The question is at which pressure the lattice parameter c of Ca2CuSbO4 (P4/mmm) equals 5.77 Å, to within 0.03 Å. It is answered by PBE calculations carried out in VASP. Runs are available only at the following settings: 0, 5, 10, 15 and 20 GPa.

At 0 GPa, the calculated value is 6.44 Å. Because pressure usually shortens the lattice parameters, and the value obtained so far is too high, the search moves to 10 GPa. This run gives 6.03 Å. A straight line through the two most recent results crosses the target at approximately 16.3 GPa. Calculated at 15 GPa: 5.89 Å. Assuming a linear dependence between the last two runs gives 19.3 GPa. The closest setting available, 20 GPa, yields 5.78 Å. The tolerance is met. No further runs are made.